Using PBE in GPAW, we look for the thickness of a film with (110) faces that gives MgSiN2 (I-42d) a band gap of 2.480 eV, within 0.030 eV. We are restricted to the settings 4.9, 6.5, 8.2 and 9.8 Å, since these are the only ones for which calculations can be run.

Starting at 6.5 Å, we find 2.312 eV. The result falls short of the target. One run cannot show the direction, so we try 8.2 Å as well and obtain 2.482 eV. With this result inside the tolerance, the search is complete. It took two runs.